The question is which of 10 crystals of three elements has a Young's modulus of 128 GPa, to within 10 GPa. The Young's modulus is calculated for one candidate at a time with PET-OMat-S in UPET 0.3.1.

The mean nearest-neighbour distance of each candidate is known from earlier calculations:

```
candidate  structure  mean nearest-neighbour distance (Å)
Co6AsP            C2                               2.2580
TiCr2Ga5      I4/mmm                               2.6295
ZrAlB4          Pmmm                               1.9920
Hf2GaRh         Pmmm                               2.8574
Y2AlN3          Immm                               2.2406
GaCd3N         Pm-3m                               2.5213
Ac2ZnHg      Heusler                               3.4541
Al2SbAs       Pca2_1                               2.5373
VWN2        P6_3/mmc                               2.1045
HfMoN             Pm                               2.1325
```

Among crystals of three elements, a larger mean nearest-neighbour distance has mostly gone with a lower Young's modulus in earlier results. The search uses this as a guide. The first candidate is Hf2GaRh, and its Young's modulus comes out as 80 GPa. Below target, hence a candidate with a smaller mean nearest-neighbour distance: TiCr2Ga5, with 2.6295 Å, giving 126 GPa. That is the one. Two runs in all.